The aim is a crystal among 12 crystals of space group Immm whose volume per atom is 28.070 Å³, within 0.700 Å³. The volume per atom is obtained with LDA in CP2K 2026.2 for one candidate after another.

Below, each candidate is listed with its known mean atomic mass.

| candidate | mean atomic mass (u) |
|---|---|
| Ge3SnO8 | 39 |
| InBi | 162 |
| Mg3Zn2O5 | 28 |
| SiGeSn6O16 | 45 |
| SnPb2TeS2 | 121 |
| SnPb2S3 | 105 |
| Mg5Zn2Se7 | 58 |
| AlMo3 | 79 |
| Cd3Se2S | 88 |
| SiSn3O8 | 43 |
| Mg3Cd2O5 | 38 |
| Sc4InN5 | 36 |

The choice among crystals of space group Immm is guided by earlier results. Within crystals of space group Immm, a higher mean atomic mass mostly comes with a larger volume per atom.

1. Ge3SnO8 comes first and gives a volume per atom of 9.739 Å³.
2. The result falls short of the target. InBi, whose mean atomic mass is higher at 162 u, follows and gives 28.347 Å³.

The search ends with this crystal, which meets the target of 28.070 Å³ after two runs.